### Finding the pressure that gives Si3GeSnC3 (P3m1) a target lattice parameter a

Which pressure brings the lattice parameter a of Si3GeSnC3 (P3m1) to 3.193 Å, within 0.002 Å? The answer is sought with rev-vdW-DF2 in VASP. Calculations are available only at the following settings: 0, 1, 2, 3 and 4 GPa.

The search begins at 0 GPa, with a result of 3.218 Å. So far the result is too high. It is known that pressure usually shortens the lattice parameters. The search therefore continues with 1 GPa and obtains 3.209 Å. The last two runs, joined by a straight line, point to about 2.8 GPa. The run at 3 GPa, the nearest setting, gives 3.192 Å. Here the result meets the tolerance, and the search ends.